# Finding the thickness of a hydrogen-capped film with (111) faces that gives C (diamond) a chosen band gap

The question here is at which thickness of a hydrogen-capped film with (111) faces the band gap of C (diamond) reaches 2.77 eV, to within 0.01 eV. We answer it with PBE calculations in VASP. The runs are restricted to 6.2, 10.3, 14.4 and 18.6 Å. No other settings can be used.

At 6.2 Å, the first value obtained is 2.89 eV.

With the first run at the end of the available range and its result too high, the search can only move one way. Next is 10.3 Å, which gives 2.77 eV.

That is close enough to the target of 2.77 eV, and the search stops after two runs.